At which strain along [0001] under uniaxial stress does the minimum direct gap of Be2CdHgS4 (P3m1) reach 2.216 eV, within 0.020 eV? We answer this with TASK calculations in GPAW. The crystal structures were relaxed beforehand with PBEsol. We can only run the calculation at -1.5, -0.75, 0, +0.75 and +1.5 %. No other settings are available.

We begin with +1.5 % and obtain 1.813 eV.

The first run used the setting at one end of the range, and its result was too low. Only settings on one side remain. The next run uses 0 % and gives 2.022 eV.

The linear estimate from the last two runs is about −1.39 %. The closest setting we can use is −1.5 %. There the result is 2.212 eV.

This meets the target. The search is over after three runs.

The following table collects the runs described above. The first run made is at the top.

```
strain (%)  minimum direct gap (eV)
1.5                           1.813
0                             2.022
−1.5                          2.212
```